We want to find the share of Se replaced by Te at which MgSe (rock salt) has a bulk modulus of 53.1 GPa, give or take 0.7 GPa. To get there, we run HSE12 in the unnamed plane-wave code. The runs are limited to 0, 16.7, 66.7, 83.3 and 100 %, with nothing in between.

First try: 0 %, which gives 67.3 GPa.

Too high on the first try, and that was at the end of the range, so there is nothing further in that direction. We go to 16.7 %, which comes out at 63.5 GPa.

From a straight line through the last two runs, the target should be around 62 %. We run at 66.7 %, the nearest available setting, and get 55.2 GPa.

A linear estimate based on the last two runs says about 79 %. The nearest setting we have is 83.3 %, giving 53.0 GPa.

So we're within the tolerance, and that ends the search.